Which biaxial strain in the (0001) plane brings the minimum direct gap of Mo2Se3S (P-6m2) to 1.081 eV, give or take 0.020 eV? Runs with MS2 in VASP settle it. These calculations start from structures that had already been relaxed with PBE+D3(BJ). The available runs cover -1.5, -0.75, 0, +0.75 and +1.5 % and nothing in between.

The first run, at 0 %, gives 0.905 eV.

That is too low, and a single run does not show which way to go, so a second run follows at -1.5 %. It gives 1.084 eV. With the target reached within the tolerance, no further runs are needed. In total the search took two runs.